The target is a mean nearest-neighbour distance of 2.6706 Å, with a tolerance of 0.0300 Å. The candidates are 8 crystals of space group Immm that contain molybdenum. The mean nearest-neighbour distance comes from LDA calculations in VASP 6.6.1, one crystal at a time.

Known values of mean atomic mass for the candidates:

```
candidate  mean atomic mass (u)
VMo3                       84.7
Co2MoB4                    36.7
WMo3                      117.9
Fe2MoB4                    35.8
ZrMo4N5                    54.5
TiMo3                      83.9
Ru2MoB4                    48.8
NbMo3                      95.2
```

Among crystals of space group Immm that contain molybdenum, those with a higher mean atomic mass mostly have a larger mean nearest-neighbour distance. The search uses this as a guide.

The first candidate is Fe2MoB4. Its mean nearest-neighbour distance comes out at 1.9160 Å.

Too low. NbMo3 is chosen next for its higher mean atomic mass of 95.2 u. The result is 2.7111 Å.

Linear estimate from the last two results: mean atomic mass of about 92.2 u. Nearest remaining candidate: VMo3, at 84.7 u. Result: 2.6540 Å.

This crystal is the one sought. The search ends.